The aim is to find the biaxial strain in the (100) plane at which Si7Ge3 (Cm) has a strain normal to the plane of −1.075 % to within 0.100 %, using PET-MAD-S 1.6 in UPET 0.3.1. Only -2, -1, +1 and +2 % can be used as settings for the runs.

Starting at −1 %, we obtain 0.575 %.

A crystal that is stretched in a plane usually gets thinner across it, as is well established. With the value too high, the search moves to +2 % and obtains −1.136 %.

This is close enough to −1.075 %, and the search ends after two runs.

By interpolation, the value −1.075 % itself lies at about +1.89 %.